The aim is to find, among 14 crystals of four elements, a crystal whose effective electron mass is 0.20 mₑ to within 0.02 mₑ. Each candidate is calculated in turn with r2SCAN using the unnamed plane-wave code. For each candidate, the minimum direct gap is known from previous calculations and is shown below.

```
candidate   structure  minimum direct gap (eV)
CsKNb2O6       P4/mmm                     1.86
BaCaHf2O6       I-42m                     4.71
KLaSn2O6        Fm-3m                     2.30
Li2HgSiSe4      I-42m                     1.75
RbSr2AsBr2      P-6m2                     0.86
ZnAlInO4         Imma                     2.80
Ca2SiGeO6       Fm-3m                     3.00
AlGa2As2P          Pm                     1.67
SiGe3Sn2N8         Cm                     1.61
YSc2In2N5        Immm                     1.57
Cd2HgSeS2        Imm2                     0.67
MgCu2SiS4       I-42m                     2.12
Zn2Cd2HgS5        R3m                     1.05
SrCaHf2O6        Cmmm                     4.29
```

The choice of candidates is guided by earlier results for crystals of four elements, in which a larger minimum direct gap has mostly gone together with a larger effective electron mass.

First up is MgCu2SiS4, with a result of 0.28 mₑ. That is too high, so the next candidate should have a minimum direct gap that is smaller: Li2HgSiSe4, with 1.75 eV. It gives 0.19 mₑ. This is the one we were after, which ends the search after two runs.